Runs with PBEsol in VASP determine at which share of Ge replaced by C the volume per atom of SiGe2Pb (P-4m2) comes to 19.2 Å³, within 0.6 Å³. Calculations are available only at 0, 25, 50, 75 and 100 %.

At 100 %, the first run yields 13.7 Å³.
With the value of the first run too low at the extreme setting, the search can proceed in one direction only. It continues with 75 %, giving 16.6 Å³.
Fitting a straight line to the last two runs puts the target near 53 %. At 50 %, the nearest available setting, the result is 18.9 Å³.
At 50 %, with 18.9 Å³, the target is met. In total, three runs were needed.